Which of 12 crystals of space group P3m1 that contain chlorine has a lattice parameter a of 3.951 Å, within 0.030 Å? We calculate the lattice parameter a one candidate at a time with r2SCAN in VASP. Each candidate's mean atomic mass, already known, appears in the table below.

| candidate | mean atomic mass (u) |
|---|---|
| MgCdAsCl | 61.77 |
| Hg2PCl | 116.90 |
| CaCdH2Cl2O2 | 32.18 |
| NaAgCl2 | 50.44 |
| Sr2IBr2Cl | 82.90 |
| Ag2ICl | 94.52 |
| Cd2PCl | 72.81 |
| Pb2SbCl | 142.90 |
| NaAu2Br2Cl | 102.03 |
| InAgAsCl | 83.27 |
| Cu2AsCl | 59.37 |
| Zn2PCl | 49.30 |

Earlier results for crystals of space group P3m1 that contain chlorine show that those with a higher mean atomic mass mostly have a larger lattice parameter a, and this guided the choice of candidates. For the first candidate, Cd2PCl, the calculation gives 4.328 Å. With the result too high, the search moves to Zn2PCl, whose mean atomic mass of 49.30 u is lower, and obtains 3.949 Å. Its value matches the target of 3.951 Å within the tolerance, so this crystal is the one the search was looking for.